At which share of Br replaced by I does the volume per atom of CsBr (CsCl type) reach 40.0 Å³, within 0.4 Å³? AM05 calculations in SIESTA are used to find out. Runs are available only at 0, 25, 50, 75 and 100 %.

The first run, at 50 %, gives 44.4 Å³.

The value exceeds the target. With a single point the direction is unknown, so the next run is at 75 %, giving 46.4 Å³.

The last step went the wrong way, so the next run is on the other side, at 25 %. It gives 42.3 Å³.

Moving on in the same direction to 0 % gives 40.0 Å³.

The result matches the target of 40.0 Å³ within the tolerance, so the search stops after four runs.

All runs are collected in the following table, in the order of calculation.

```
share replaced (%)  volume per atom (Å³)
50                                  44.4
75                                  46.4
25                                  42.3
0                                   40.0
```